Which strain along [100] under uniaxial stress gives HfSnTe2Se2 (C2) a uniaxial stress of 0.162 GPa, to within 0.020 GPa? Runs with r2SCAN in VASP settle the question. You can run the calculation only at -1.5, -0.75, +0.75 and +1.5 %.

The first run, at -1.5 %, gives -0.198 GPa. So far the result is too low. We know that more stretching needs more tensile stress. This tells us which side to search, and the next run uses +0.75 %, which gives 0.094 GPa.

A linear estimate from the last two runs points to about +1.27 %. You take the closest setting, +1.5 %, and get 0.172 GPa. The value is within the tolerance, and the search ends after three runs.